Which biaxial strain in the (001) plane gives Pd2SiGe (Pmn2_1) the wanted density

The aim is to find the biaxial strain in the (001) plane at which Pd2SiGe (Pmn2_1) has a density of 8.451 g/cm³, to within 0.009 g/cm³. Calculations use PBEsol in Quantum ESPRESSO. The setting can take the values -0.75, 0, +0.75 and +1.5 %, and runs at intermediate settings are not possible.

Starting from -0.75 %, the calculation returns 8.630 g/cm³. The value so far is too high. Since stretching a crystal usually lowers its density, the next run moves to 0 %. It gives 8.570 g/cm³. Drawing a straight line through the last two points gives about +1.49 %. The nearest setting we can use, +1.5 %, yields 8.451 g/cm³. That meets the target of 8.451 g/cm³ within the tolerance. The search ends after three runs.

All runs so far are collected below in the order they were carried out.

```
strain (%)  density (g/cm³)
-0.75                 8.630
0                     8.570
1.5                   8.451
```